This entry searches 10 crystals of three elements for one with a minimum direct gap of 0.801 eV, within 0.100 eV. Each candidate is calculated in turn with LDA in GPAW 26.7.0. Each crystal structure had first been relaxed with r2SCAN, and these calculations build on that. Each candidate's mean atomic mass is already available, as listed here.

| candidate | mean atomic mass (u) |
|---|---|
| Cu4I3Cl (P-43m) | 83.79 |
| TaAgN2 (R-3m) | 79.21 |
| Ge3SnO8 (C2/m) | 38.72 |
| TiSi2C3 (P3m1) | 23.34 |
| RbNaF2 (P4/mmm) | 36.61 |
| Be4S3O (P-43m) | 18.53 |
| TiIrAs (half-Heusler) | 105.00 |
| Ag3PS4 (I-42m) | 60.35 |
| CsCdF3 (cubic perovskite) | 60.46 |
| CsScSe2 (R-3m) | 83.95 |

As a guide, earlier results show that crystals of three elements with a higher mean atomic mass mostly have a smaller minimum direct gap. The search starts with CsScSe2, which gives 1.740 eV. That is above the target. Next comes TiIrAs, with a higher mean atomic mass of 105.00 u, and it gives 0.727 eV. TiIrAs meets the target with 0.727 eV, after two runs in all.